For ZnTe (wurtzite) I look for the pressure that brings the density to 6.197 g/cm³, give or take 0.020 g/cm³, using LDA in SIESTA 5.4.2. The settings available to me are 0, 1.5, 3 and 4.5 GPa, and no others.

I start at 0 GPa, which gives 5.932 g/cm³. The value so far is too low. Since pressure raises the density, I moved to 1.5 GPa, which gives 6.073 g/cm³. Drawing a straight line through the last two results, I expect the target near 2.8 GPa. I run the closest setting, 3 GPa, and get 6.200 g/cm³. That is inside the tolerance, and I need no further runs.